The biaxial strain in the (11-20) plane required for a chosen volume per atom in NaCNO (R3m)

We wish to determine the biaxial strain in the (11-20) plane for which NaCNO (R3m) has a volume per atom of 14.62 Å³, allowing a tolerance of 0.03 Å³. Each trial is a calculation with PBEsol, carried out in Quantum ESPRESSO. Runs may be carried out at -2, -1, 0, +1 and +2 %, and at no other settings.

We begin at 0 %, which yields 14.28 Å³. As the value found so far is too low and stretching a crystal usually gives it more volume, the search continues with +2 %. The result at this setting is 14.60 Å³. This value is close enough to 14.62 Å³, and the search is complete after two runs.